Among 12 crystals of space group Pm-3m, we look for an effective electron mass of 0.27 mₑ. A deviation of up to 0.01 mₑ is accepted. Candidates are calculated one by one with LDA, using FLEUR. These calculations start from structures relaxed with PBEsol. We already know the band gap of every candidate from earlier calculations. Here they are.

```
candidate	band gap (eV)
Li4ClF3	7.3
Ca3BiN	0.3
K4Cl3F	4.7
BaSr3F8	6.3
K3AgBr4	1.2
Li4Cl3F	5.6
K4ClF3	5.3
Mg3PH3	2.1
Ca3AsN	0.6
CsK3H4	2.2
Mg3SbH3	1.2
RbLi3I4	3.2
```

In crystals of space group Pm-3m, band gap and effective electron mass mostly rise together: a larger band gap goes with a larger effective electron mass. Earlier results show this, and we use it here. First candidate: Ca3AsN. Result: 0.23 mₑ. Since the result is too low, we choose a crystal with a larger band gap. This is K3AgBr4, at 1.2 eV. Its result is 0.27 mₑ. So the search ends with this crystal, close enough to 0.27 mₑ.